Among 10 crystals of four elements, I searched for a formation energy of -0.9915 eV/atom within 0.0800 eV/atom, running PBE in VASP for one candidate at a time.

The mean nearest-neighbour distance of each candidate is known from earlier calculations:

```
candidate	structure	mean nearest-neighbour distance (Å)
LiGaTeO	P3m1	2.3781
SrHfAu8Sb4	C2/m	2.8217
GaIn2Sb2As	P3m1	2.6960
NaLiIr2O4	P2/m	2.1614
CaCdGeSe3	P-6	2.7088
ScVPb2O6	P4/mmm	2.1050
AlSbAsP	Pmm2	2.4969
Ti2Mo2CN	Imm2	2.0381
TiAlCoW	Pmmm	2.6232
Sr2NbSnO6	C2/m	2.1323
```

The choice is guided by earlier results for crystals of four elements, where a larger mean nearest-neighbour distance mostly came with a higher formation energy.

Starting with GaIn2Sb2As, the formation energy comes out as -0.1532 eV/atom. Above target, so the next candidate has a smaller mean nearest-neighbour distance: LiGaTeO at 2.3781 Å. It gives -0.8043 eV/atom. Too high. Moving to a smaller mean nearest-neighbour distance, I ran Sr2NbSnO6 (mean nearest-neighbour distance 2.1323 Å) and got -2.5123 eV/atom. Since the value is too low, a larger mean nearest-neighbour distance is needed. NaLiIr2O4, with 2.1614 Å, gives -0.9825 eV/atom. This crystal meets the target within the tolerance. Total: four runs.